Calculations at the PBEsol level with GPAW were used to find the biaxial strain in the (001) plane for which the density of NbSiC2 (Pm) equals 4.92 g/cm³ to within 0.01 g/cm³. The search is limited to the values 0, +1.2, +2.4 and +3.6 %, at which calculations can be performed.

A value of 5.02 g/cm³ resulted from the initial run at +1.2 %. The value obtained so far was too high. Since stretching a crystal usually lowers its density, the search moved to +2.4 %, which gave 4.97 g/cm³.

A linear estimate from the previous two runs suggests +3.6 %. Accordingly, +3.6 % was chosen as the nearest available setting, yielding 4.92 g/cm³. The search was completed after three runs, the setting +3.6 % giving 4.92 g/cm³, which satisfies the target.